## Finding a crystal with a chosen density among crystals of space group Pm

Which of 11 crystals of space group Pm has a density of 9.937 g/cm³, within 0.300 g/cm³? We calculate the density for one candidate at a time. Each run uses LDA in GPAW. The table below lists the candidates with their known mean atomic mass.

| candidate | mean atomic mass (u) |
|---|---|
| Na2TeH2O | 32 |
| Si5Sn3 | 62 |
| ZnGa6SiN8 | 39 |
| Al3InAs4 | 62 |
| ZrTi3Si4 | 43 |
| Cu5AgSn2 | 83 |
| YAlGa2N4 | 39 |
| Al3InN4 | 31 |
| Cu4AgAuSn4 | 103 |
| PdPt3Si3Ge | 106 |
| Al3InP4 | 40 |

For crystals of space group Pm, earlier results link two properties. A higher mean atomic mass mostly comes with a higher density. We pick candidates with this in mind. Al3InAs4 is calculated first. Its density is 4.380 g/cm³. We are below the target. Next is PdPt3Si3Ge, with a higher mean atomic mass of 106 u. Its result is 11.848 g/cm³. The last two results give a linear estimate. The target should lie at a mean atomic mass of about 95 u. Among those left, Cu4AgAuSn4 is closest at 103 u. It yields 9.751 g/cm³. This is the crystal we were looking for. The search stops here.